## Finding the pressure at which BeS (zinc blende) reaches a given density

Calculations with PBEsol in Quantum ESPRESSO are used to find a pressure for BeS (zinc blende). At that setting, the density should equal 2.616 g/cm³ within 0.010 g/cm³. Runs are possible at 0, 3, 6 and 9 GPa, and at no other setting.

At 0 GPa, the starting point, the value is 2.411 g/cm³. So far the result is too low. It is known that pressure raises the density. The search therefore moves to 6 GPa. The value there is 2.548 g/cm³. A straight line through the two latest results suggests about 9.0 GPa. Since 9 GPa is the nearest setting, we run there. It gives 2.610 g/cm³. The result is close enough to 2.616 g/cm³. The search is complete after three runs.